The task is to find, among 13 films that contain palladium, a crystal with a maximum atomic spin moment of 3.8 μB, within 0.1 μB. Candidates are calculated one at a time with PBEsol in the unnamed plane-wave code.

Earlier calculations give the following values of density of states near the Fermi level for the candidates.

| candidate | crystal structure | film | DOS within 0.2 eV of the Fermi level (states/eV per atom) |
|---|---|---|---|
| CoNiPd2(110) | Pmm2 | 6.4 Å | 1.315 |
| Ni6AuPd(110) | – | 8 Å, Au at the surface | 1.641 |
| Mn2NiPd(110) | P4/mmm | 6.1 Å | 0.640 |
| Ba2CoPdAs2(11-20) | – | 9 Å, Co at the surface | 0.877 |
| MnCrNiPd(110) | – | 8 Å, Cr at the surface | 1.234 |
| Co2Ni3Pd(100) | – | 8 Å, Co at the surface | 1.309 |
| Mn2FeCuPd2Si2(110) | – | 8 Å, Cu at the surface | 0.498 |
| FeCo3Ni3Pd2(11-20) | – | 8 Å, Fe at the surface | 1.164 |
| V8Ni5Pd5(001) | – | 7 Å, Ni at the surface | 1.108 |
| Co4NiPd2(100) | – | 10 Å, Ni at the surface | 1.159 |
| Fe3Co5Pd2(110) | – | 10 Å, Pd at the surface | 0.887 |
| Ni5Pd3Ru2(110) | – | 9 Å, Ru at the surface | 1.410 |
| Fe3CoNiPd(010) | Cm | 7.2 Å | 0.996 |

In earlier results for films that contain palladium, the maximum atomic spin moment is mostly smaller when the density of states near the Fermi level is higher. This relation is used to select the next candidate.

1. The calculation for Ni6AuPd(110), chosen first, gives a maximum atomic spin moment of 0.8 μB.
2. The value lies below the target, so Mn2NiPd(110), whose density of states near the Fermi level is lower at 0.640 states/eV per atom, is calculated next. It gives 3.8 μB.

This matches the target within the tolerance, so this crystal is the one sought.